Here the question was which of 13 crystals that contain nitrogen reaches a band gap of 2.5 eV, to within 0.1 eV. The candidates were done one after another with LDA in Elk. The structures were not relaxed with the same method. That step had been done with PBEsol beforehand. What we did know from the start is the mean atomic mass of each crystal:

\begin{tabular}{lr}
\hline
candidate & mean atomic mass (u) \\
\hline
Hf2SN2 (P6\_3/mmc) & 83.4 \\
Al2GaN3 (Immm) & 27.6 \\
GaInN2 (P3m1) & 53.1 \\
TaMoN2 (P-6m2) & 76.2 \\
Zr2SN2 (P6\_3/mmc) & 48.5 \\
ZrTi2N3 (P-3m1) & 38.2 \\
MgGeN2 (R-3m) & 31.2 \\
Ti2NbCN2 (I4mm) & 38.1 \\
AlB3N4 (P-43m) & 14.4 \\
TiMoN (P3m1) & 52.6 \\
GaN (rock salt) & 41.9 \\
HfTaCN (P3m1) & 96.4 \\
AlBN2 (P-4m2) & 16.5 \\
\hline
\end{tabular}

Among crystals that contain nitrogen, a higher mean atomic mass has mostly gone with a smaller band gap in earlier results. I used that to guide the choice.

1. The search begins with GaInN2. Its band gap is 0.3 eV.
2. Since the value falls short, the next candidate is AlB3N4, whose mean atomic mass of 14.4 u is lower. The result is 3.5 eV.
3. Drawing a straight line through the last two points, the target should lie near a mean atomic mass of 26.5 u. The closest remaining candidate is Al2GaN3 at 27.6 u, which gives 2.5 eV.

This crystal is the answer, since its result is within the tolerance of the target.